I search for the biaxial strain in the (100) plane that gives W4Mo (C2/m) a density of 16.655 g/cm³ (tolerance 0.020 g/cm³), calculating with PET-OMat-S in UPET 0.3.1. My calculations are restricted to 0, +0.8, +1.6 and +2.4 %, so the answer has to come from those runs.

I start at 0 %, which gives 17.152 g/cm³. The last result is too high, and stretching a crystal usually lowers its density. I therefore chose +1.6 % as the next setting. Result: 16.826 g/cm³. From a straight line through the last two runs the target should lie at about +2.44 %. At +2.4 %, the closest I can use, I get 16.661 g/cm³. That is within the tolerance, so I stop here after three runs.